My aim is a crystal among 10 crystals of space group P4/mmm that contain tungsten with a density of states near the Fermi level of 0.73 states/eV per atom, give or take 0.03 states/eV per atom. I run r2SCAN calculations in VASP for one candidate after another. For the structures I used geometries previously relaxed with PBEsol. The candidates are listed below with their known values of mean atomic mass.

| candidate | mean atomic mass (u) |
|---|---|
| TiRh2W | 109.4 |
| Mn3Zn4W | 76.3 |
| K2ZrWSe6 | 82.7 |
| K2ZrWO6 | 44.9 |
| Co7W | 74.5 |
| WSiGe | 94.9 |
| Al5PtW2 | 87.2 |
| CoPtW6 | 169.6 |
| WSeO6 | 44.9 |
| PtRhW6 | 175.1 |

To choose the next candidate, I relied on earlier results for crystals of space group P4/mmm that contain tungsten: in these, a higher mean atomic mass mostly comes with a higher density of states near the Fermi level.

1. The first calculation, for WSeO6, gives 0.42 states/eV per atom.
2. The value is below the target. I therefore chose WSiGe, with its higher mean atomic mass of 94.9 u, and got 0.13 states/eV per atom.
3. The rule of thumb failed for WSiGe, whose result moved away from the target. The mean atomic mass alone does not settle it, so the search continues. Since the result is too low, I moved to PtRhW6, whose mean atomic mass is higher at 175.1 u. The result is 0.82 states/eV per atom.
4. Drawing a straight line through the two latest results suggests a mean atomic mass of roughly 164.6 u. The closest remaining crystal is CoPtW6, at 169.6 u, which yields 0.75 states/eV per atom.

This meets the target: CoPtW6 gives 0.75 states/eV per atom, after four runs in total.